**Which strain along [1-100] under uniaxial stress gives MgZn2BeS4 (R3m) the mean nearest-neighbour distance we want?**

Here the task is to tune the strain along [1-100] under uniaxial stress until the mean nearest-neighbour distance of MgZn2BeS4 (R3m) is 2.2503 Å, within 0.0002 Å. The runs are done with PBEsol in VASP 6.6.1. The settings you can choose from are -2.4, -1.2, 0, +1.2 and +2.4 %, and nothing in between can be run.

Our first run is at -2.4 %. The result is 2.2395 Å.

The current value is too low. We know that stretching a crystal usually moves its atoms apart. That points to 0 % as the next setting, and it gives 2.2495 Å.

The result moved the right way without reaching the target. A run further on, at +1.2 %, gives 2.2503 Å.

That is close enough to the target of 2.2503 Å, and we stop after three runs.